## Bi2Sb2Te5S (C2/m): setting the volume per atom by changing the strain along [100] under uniaxial stress

For Bi2Sb2Te5S (C2/m), the strain along [100] under uniaxial stress is changed until the volume per atom is 31.943 Å³, within 0.010 Å³. All runs are done with PBE+D3(BJ) in SIESTA. Only the values -0.8, 0, +0.8 and +1.6 % can be sampled in the calculations.

We start at 0 %. The result is 31.892 Å³.

The value is too low at this point. We moved to +0.8 %, since stretching a crystal usually gives it more volume. The new value is 31.947 Å³.

At +0.8 %, the value is 31.947 Å³. This meets the target of 31.943 Å³. The search took two runs.